Finding the biaxial strain in the (11-20) plane that gives HfWC2 (R-3m) a chosen density

For HfWC2 (R-3m), we look for the biaxial strain in the (11-20) plane at which the density equals 14.50 g/cm³ within 0.04 g/cm³. Each run uses r2SCAN in VASP. The calculations cover only the settings -1.2, 0, +1.2 and +2.4 %.

We start the search at 0 %, which gives 14.26 g/cm³.

The value so far is too low. Since stretching a crystal usually lowers its density, the next run moves to -1.2 %, which gives 14.50 g/cm³.

This meets the target 14.50 g/cm³ within the tolerance and ends the search after two runs.